## Searching among crystals that contain aluminium for a chosen shear modulus

Which of 12 crystals that contain aluminium reaches a shear modulus of 30.56 GPa, within 3.00 GPa? To answer this, I computed the shear modulus of one candidate at a time with PET-OMat-S in UPET 0.3.1.

The following table gives the previously calculated mean nearest-neighbour distance for each candidate.

```json
[
  {"candidate": "Al7Pb (P4/mmm)", "mean nearest-neighbour distance (Å)": 2.88},
  {"candidate": "Ta3AlCo8 (C2/m)", "mean nearest-neighbour distance (Å)": 2.49},
  {"candidate": "LiAl3 (Cu3Au type)", "mean nearest-neighbour distance (Å)": 2.84},
  {"candidate": "Al8BiAs7 (Pmm2)", "mean nearest-neighbour distance (Å)": 2.50},
  {"candidate": "Al2NiCu2Ag3 (Amm2)", "mean nearest-neighbour distance (Å)": 2.63},
  {"candidate": "Al5Ru (R-3c)", "mean nearest-neighbour distance (Å)": 2.73},
  {"candidate": "ScAl5N6 (P3m1)", "mean nearest-neighbour distance (Å)": 1.92},
  {"candidate": "ScAl2GaN4 (P-42m)", "mean nearest-neighbour distance (Å)": 1.95},
  {"candidate": "TiAlWC (P6_3mc)", "mean nearest-neighbour distance (Å)": 2.28},
  {"candidate": "AlCoAg (P3m1)", "mean nearest-neighbour distance (Å)": 2.54},
  {"candidate": "MnAl5Co2CuPt (Pm)", "mean nearest-neighbour distance (Å)": 2.51},
  {"candidate": "YScAlN3 (Cm)", "mean nearest-neighbour distance (Å)": 2.14}
]
```

Earlier results for crystals that contain aluminium show that those with a larger mean nearest-neighbour distance mostly have a lower shear modulus. I used this trend to guide the choice of candidates. I started the search with Al5Ru, whose shear modulus came out as 44.51 GPa. With the result too high, I selected LiAl3, which has a larger mean nearest-neighbour distance of 2.84 Å. It yielded 31.34 GPa. With this result inside the tolerance, I identified this crystal as the one sought.